## Screening of crystals of space group Fm-3m for a given degree of spin polarisation near the Fermi level

This report covers a search among 8 crystals of space group Fm-3m for a degree of spin polarisation near the Fermi level of 25.6 % within 2.0 %. Each candidate is calculated separately with HSE06 in the unnamed code. For guidance, the mean atomic mass of each candidate is known and tabulated here.

| candidate | mean atomic mass (u) |
|---|---|
| MnFe7 | 55.73 |
| Fe7Cu | 56.81 |
| Fe7Ru | 61.50 |
| CoPt7 | 178.06 |
| Fe7Co | 56.23 |
| TiCu7 | 61.59 |
| Fe7Ni | 56.20 |
| KBaTi2O6 | 36.82 |

For crystals of space group Fm-3m, earlier results link a higher mean atomic mass to a mostly lower degree of spin polarisation near the Fermi level. The next candidate is chosen on that basis.

Starting with CoPt7, the calculated degree of spin polarisation near the Fermi level is 13.0 %.

The result is too low. TiCu7, with a lower mean atomic mass (61.59 u), follows and gives 25.7 %.

That matches the target of 25.6 %, so this crystal is the one sought. The search is complete after two runs.